This page follows a search among 13 crystals that contain scandium for a band gap of 1.71 eV, within 0.20 eV. Each candidate gets its own PBE calculation in CP2K. We start from the mean nearest-neighbour distance of each candidate, which earlier calculations provide. These values appear in the table below.

| candidate | structure | mean nearest-neighbour distance (Å) |
|---|---|---|
| La2ScAlO6 | P4/mmm | 2.0914 |
| LuScO3 | R32 | 2.1392 |
| Sc2Cu3Ru3C2 | P4mm | 2.1438 |
| ScTaGe2Te2 | P4mm | 2.8519 |
| Sc3NbN4 | Pm-3m | 2.2327 |
| Sc2Co | I4/mcm | 2.7088 |
| LaScS3 | P3m1 | 2.6795 |
| YSc4Al2InN8 | Pm | 2.1644 |
| ScAlO3 | R32 | 1.9723 |
| Sc4GeO8 | C2/m | 1.9910 |
| ScFe2BiO6 | R3 | 2.0209 |
| Sc2InBN4 | P3m1 | 1.9198 |
| ScBiO3 | P3m1 | 2.2221 |

Earlier results for crystals that contain scandium show that those with a larger mean nearest-neighbour distance mostly have a smaller band gap. We use this to guide the choice.

Our first calculation, for ScTaGe2Te2, yields 0.00 eV. This is too low, so we move to a crystal with a smaller mean nearest-neighbour distance: LaScS3, with 2.6795 Å. It gives 1.74 eV. This crystal matches the target of 1.71 eV, and the search ends.